# Searching films that contain magnesium for a given ionisation energy

Calculations with HSE06 in VASP 6.6.1, done one candidate at a time, were used to find which of 11 films that contain magnesium has an ionisation energy of 6.75 eV, within 0.07 eV. Geometries come from an earlier relaxation with r2SCAN. For reference, here is the band gap of every candidate, taken from earlier calculations:

| candidate | crystal structure | film | band gap (eV) |
|---|---|---|---|
| MgHg2Te2S(11-20) | P3m1 | 4.5 Å | 2.5 |
| KMgNiIO6(11-20) | P312 | 10.4 Å | 1.9 |
| Mg2TeSe(11-20) | – | 8 Å, Te at the surface | 3.6 |
| MgZn2Se3(11-20) | P3m1 | 4.1 Å | 3.5 |
| MgSc2GeO6(010) | P2_1/c | 10.6 Å | 4.6 |
| MgCdAsCl(11-20) | P3m1 | 6.6 Å | 1.5 |
| MgH2(001) | rutile | 18.0 Å | 4.5 |
| MgZnCd3Te5(11-20) | R3m | 6.8 Å | 2.5 |
| MgO(11-20) | wurtzite | 16.5 Å | 4.7 |
| MgCd3O4(010) | Amm2 | 8.6 Å | 1.9 |
| Mg2C(110) | antifluorite | 11.5 Å | 1.2 |

For films that contain magnesium, previous results show a trend: larger band gap, mostly higher ionisation energy. The choice of candidates follows it. MgHg2Te2S(11-20) first: 6.00 eV. Too low, so next a crystal with a larger band gap: Mg2TeSe(11-20) (3.6 eV), which gives 6.63 eV. Below target, so the next candidate has a larger band gap: MgH2(001) at 4.5 eV. It gives 6.14 eV. The rule of thumb fails for MgH2(001): its result is further from the target, so band gap is not all that counts. Since the value is too low, a larger band gap is needed. MgO(11-20), with 4.7 eV, gives 6.74 eV. That is close enough to 6.75 eV to be within the tolerance, so this crystal is the one sought.